**Finding the biaxial strain in the (0001) plane that gives Si5Ge (P3m1) a chosen band gap**

Here the biaxial strain in the (0001) plane serves as the setting to be tuned. The goal is a band gap of 0.444 eV for Si5Ge (P3m1), within 0.006 eV, as calculated with LDA (VWN) in FLEUR MaX-R8.1. The crystal structures had been relaxed with PBEsol before these calculations. Each calculation must use one of the settings 0, +0.75, +1.5 and +2.25 %. Settings outside this list are not available.

The search begins at +0.75 %, which gives 0.427 eV.

The value falls short of the target. A second setting, +1.5 %, is tried to see how the result responds. It gives 0.379 eV.

This step went in the wrong direction. A run at 0 %, on the other side, yields 0.443 eV.

This result lies within the tolerance, so the search ends here.

For reference, the following table gathers the runs in their original order.

| strain (%) | band gap (eV) |
|---|---|
| 0.75 | 0.427 |
| 1.5 | 0.379 |
| 0 | 0.443 |